The pressure at which the density of Zr2Ti3N5 (C2/m) reaches 6.22 g/cm³, within 0.01 g/cm³, is determined from r2SCAN calculations performed with VASP. Only the settings 0, 1.5, 3 and 4.5 GPa were accessible to the calculations.

A value of 6.29 g/cm³ results from the initial calculation at 4.5 GPa.

3 GPa was tried next, because the value so far was too high and pressure raises the density. It gave 6.25 g/cm³.

The target is estimated at roughly 1.9 GPa by a straight line through the last two points. The calculation is performed at the nearest available setting, 1.5 GPa, giving 6.22 g/cm³.

The tolerance is therefore satisfied, and the search was completed after three runs.